## Search for the strain along [110] under uniaxial stress that gives Fe3Pt (Cu3Au type) the wanted Fermi velocity

Calculations with r2SCAN (GPAW 26.7.0) were used to establish which strain along [110] under uniaxial stress brings the Fermi velocity of Fe3Pt (Cu3Au type) to 3.1 ×10⁵ m/s, with a tolerance of 0.1 ×10⁵ m/s. Only the settings 0, +1.5, +3 and +4.5 % were accessible in the calculations.

The first run, at +3 %, gives 4.3 ×10⁵ m/s. One value that is too high does not indicate how the setting should change, so +4.5 % is tried next and gives 4.4 ×10⁵ m/s.

The last step went the wrong way, so the next run is at 0 %, on the other side, and gives 3.1 ×10⁵ m/s. With this value inside the tolerance, the search is complete.